We look for the isotropic strain that brings the volume per atom of Lu (hcp) to 27.19 Å³, within 0.08 Å³, calculating each setting with PBEsol in the unnamed plane-wave code. The settings available for the runs are -1.5, -0.5, 0 and +0.5 %, and no others.

First setting: 0 %. Result: 27.55 Å³. So far the result is too high. We know that a stretched lattice has more volume per atom, so the next run uses −1.5 %. It gives 26.33 Å³. From the last two runs, a linear estimate points to −0.44 %. Rounding to the nearest available setting, we run at −0.5 % and obtain 27.14 Å³. This meets the target of 27.19 Å³ within the tolerance. The search is complete.